We look for the thickness of a film with (11-20) faces at which SiC (R-3m) has a mean nearest-neighbour distance of 1.681 Å. A deviation of up to 0.003 Å is accepted. Each run is a PBEsol calculation with the unnamed plane-wave code. Runs are only possible at 4.6, 7.7, 10.8 and 13.9 Å.

The first run, at 10.8 Å, gives 1.696 Å. The value is above the target. To find the direction, a second run is made at 13.9 Å. The result is 1.708 Å. We moved in the wrong direction. So we switch to the other side and try 4.6 Å. The result is 1.640 Å. The runs at 4.6 Å and 10.8 Å lie on either side of the target. A run at 7.7 Å, between them, gives 1.680 Å. This matches 1.681 Å within the tolerance. No further runs are needed.